### Which of the crystals of four elements has the wanted maximum zone-centre phonon frequency without LO shift?

Which crystal has a maximum zone-centre phonon frequency without LO shift of 647 cm⁻¹, within 30 cm⁻¹? There are 10 crystals of four elements to choose from. We calculate the maximum zone-centre phonon frequency without LO shift for one at a time, with r2SCAN in the unnamed plane-wave code.

Earlier calculations give the volume per atom of each candidate. They are listed below.

```
candidate    structure  volume per atom (Å³)
Zr2TiSnO8        I-42m                 11.02
Ba2SiGeN4          I-4                 15.09
GaIn2SbAs2        P3m1                 28.70
AlIn5Sb3As3       P3m1                 30.79
KLiTa2O6           R32                 12.02
YGa2BN4           P3m1                 11.59
MgCu2SnS4        I-42m                 20.61
In4SbAsP2           Cm                 28.66
Be2CdHgS4         P3m1                 19.68
AlGa3InN5          R3m                 11.98
```

Among crystals of four elements, a larger volume per atom mostly goes with a lower maximum zone-centre phonon frequency without LO shift. This is known from earlier results, and it guides our choice.

1. For Ba2SiGeN4, the first candidate, we get 885 cm⁻¹.
2. Too high. We move to a larger volume per atom and choose Be2CdHgS4 (19.68 Å³). This gives 642 cm⁻¹.

The search ends here, since this crystal is the one we looked for.